Among 10 crystals of space group Pmm2, which one has a volume per atom equal to 13.7 Å³, to within 0.3 Å³? We answer this by calculating the volume per atom of candidates in turn, using PBE+U in VASP.

We start from the following table, which gives the known mean atomic mass of each candidate.

```
candidate,mean atomic mass (u)
La3GdCl4O4,65.0
Ca3Mn2InO8,33.8
Zn3Fe8NiO16,34.2
ZrCrPb2O6,65.4
Mn3Fe9O16,33.0
Sr2YNi3O7,42.5
Mg5ZrCr4O15,26.4
BaFe7O9,39.5
Gd4CuSn8,126.3
Sr3Mn2SbO8,44.5
```

Among crystals of space group Pmm2, a higher mean atomic mass has mostly gone with a larger volume per atom in earlier results, and this guides which candidate to try.

1. The search opens with Mg5ZrCr4O15, which gives 12.8 Å³.
2. To bring the value up, we move to Mn3Fe9O16, whose mean atomic mass of 33.0 u is higher. Its result is 11.5 Å³.
3. The result for Mn3Fe9O16 moved away from the target, against the rule of thumb, so the mean atomic mass is not all that counts. The search goes on. Since the value is too low, we choose Sr3Mn2SbO8, with a higher mean atomic mass of 44.5 u, and obtain 13.6 Å³.

That matches the target of 13.7 Å³, so this crystal is the one sought.